This search looks for the share of N replaced by P that gives AlBN2 (Pmc2_1) a lattice parameter b of 5.0093 Å, within 0.0600 Å. All runs use PBEsol in GPAW. Calculations can be done for 0, 25, 50, 75 and 100 % and for no other settings.

The search starts at 75 %, which gives 6.0161 Å. Above target. With one point the trend is unknown, so 25 % is tried next. Result: 5.3816 Å. The value moved toward the target but did not reach it. 0 %, further on, gives 5.0231 Å. The target was 5.0093 Å. This result is within the tolerance. No further runs are needed.